Question: at which biaxial strain in the (11-20) plane does the maximum zone-centre phonon frequency without LO shift of In3Ni2 (P-3m1) reach 198.7 cm⁻¹, within 0.2 cm⁻¹? Answered by calculations with r2SCAN in the unnamed code. Runs can be set up at -1, 0, +1 and +2 %. Intermediate settings are not possible.

Starting at 0 %, the result is 208.4 cm⁻¹. Above target. To find the direction, a second run at -1 %: 220.8 cm⁻¹.

From a linear estimate through the last two points, the target lies at about +0.8 %. The nearest setting available is +1 %, which gives 199.1 cm⁻¹. The step was in the right direction but fell short. At +2 % the result is 198.6 cm⁻¹. The target was 198.7 cm⁻¹, and this result is within tolerance. Done.